At which biaxial strain in the (0001) plane does Pb6SeS5 (P-3m1) attain a band gap of 0.56 eV (tolerance 0.02 eV)? This is addressed with revPBE calculations performed in FLEUR MaX-R8.1. All structures had been relaxed with PBE prior to these calculations. Calculations are available only at the following settings: 0, +1.5, +3 and +4.5 %.

At +4.5 %, the initial calculation yields 0.20 eV.

An extreme setting was tried first. Its result was too low, which leaves only the settings on one side of it. Of these, +1.5 % is run next and gives 0.43 eV.

A straight line through the last two runs reaches the target at about -0.2 %. The nearest available setting, 0 %, gives 0.55 eV.

This meets the target of 0.56 eV within tolerance, and the search stops.